The biaxial strain in the (001) plane at which the volume per atom of BeNi (CsCl type) equals 8.686 Å³, to within 0.008 Å³, is found by calculations in GPAW 26.7.0 with PBEsol. Only the following settings are available for calculation: -1.6, -0.8, 0, +0.8 and +1.6 %.

First run: +0.8 %, result 8.734 Å³. The value so far is too high. Since stretching a crystal usually gives it more volume, the next run uses 0 %. It gives 8.691 Å³. The tolerance is met, so no further run is needed.